### A search among crystals that contain vanadium for a chosen longitudinal speed of sound

To find a crystal among 12 crystals that contain vanadium with a longitudinal speed of sound of 6.917 km/s, within 0.090 km/s, the candidates were calculated one by one with r2SCAN, using the unnamed code. Earlier calculations had provided the volume per atom for every candidate. These values are given in the following table.

```
candidate          volume per atom (Å³)
V7Co (I4/mmm)                    12.694
NbV5CoRh (Pmm2)                  13.523
TaVMoP3 (P3m1)                   14.506
VWN2 (Imm2)                       9.365
VMoC (I-4m2)                     11.819
V2ZnAl5 (Cmmm)                   14.390
HfNbV2N4 (P-6m2)                  9.836
VPt3 (Cu3Au type)                14.808
VCu2 (Immm)                      11.961
Ta5V3N8 (Amm2)                    9.888
Ti2VCN2 (I4/mmm)                  9.334
Ta2VMoC2 (P3m1)                  12.737
```

In selecting candidates, I relied on the trend found earlier for crystals that contain vanadium: those with a larger volume per atom mostly showed a lower longitudinal speed of sound.

The search began with VWN2, which gave 7.802 km/s. The result was too high. A candidate with a larger volume per atom was therefore chosen, Ta5V3N8 at 9.888 Å³, and it gave 7.278 km/s. The value exceeded the target, and VMoC, whose volume per atom of 11.819 Å³ was larger, was calculated next. It gave 7.103 km/s. A straight line through the last two results placed the target at a volume per atom of about 13.871 Å³. Of the remaining candidates, NbV5CoRh came nearest, with 13.523 Å³, and gave 6.830 km/s. This crystal therefore matched the target of 6.917 km/s, and the search was complete after four runs.